Task: find the pressure at which the volume per atom of Ge3C (R3m) reached 15.4 Å³, within 0.1 Å³. Calculations were run with PET-MAD-S 1.6 in UPET. We could run the calculations at 0, 4, 8 and 12 GPa, and at no other settings.

First run at 0 GPa: 17.0 Å³.

So far the result was too high. It is known that pressure lowers the volume per atom. On that basis 4 GPa was chosen next. It gave 16.4 Å³.

A straight line through the last two runs reached the target at about 10.7 GPa. The nearest available setting was 12 GPa, which gave 15.4 Å³.

That met the target within the tolerance. The search was closed after three runs.